Finding the shear strain between [001] and [110] that gives Si (diamond) a chosen mean nearest-neighbour distance

For Si (diamond), the question is at which shear strain between [001] and [110] the mean nearest-neighbour distance reaches 2.3647 Å, within 0.0010 Å. Calculations with optB88-vdW in SIESTA 5.4.2 answer it one run at a time. The calculations can only be carried out at a fixed set of settings, namely 0, +1.5, +3 and +4.5 %.

Starting at 0 %, the calculation returns 2.3894 Å. The first run already used a setting at one end of the available range, and its result came out too high. That leaves only settings on one side to try, so the next run uses +1.5 %. It gives 2.3812 Å.

If the result changed in a straight line, the target would lie at about +4.5 %. The run at +4.5 %, the nearest available setting, gives 2.3654 Å. This result is within the tolerance, which brings the search to an end.